# Reaching a set ionisation energy in InN (zinc blende) by adjusting the thickness of a film with (110) faces

At which thickness of a film with (110) faces does the ionisation energy of InN (zinc blende) come to 5.250 eV, within 0.010 eV? Calculations with WC in Quantum ESPRESSO answer this. Before these calculations, the crystal structures had been relaxed with PBE. The data set covers 3.6, 7.1, 10.7 and 14.3 Å and no intermediate settings.

A first calculation at 14.3 Å yields 5.216 eV.

With the first run at an extreme setting and a result below the target, there is no room to go further out. The search continues with 7.1 Å and obtains 5.317 eV.

With the target somewhere between 7.1 Å and 14.3 Å, the next choice is 10.7 Å, which gives 5.247 eV.

Since this lies within the tolerance of the target, no further runs are needed.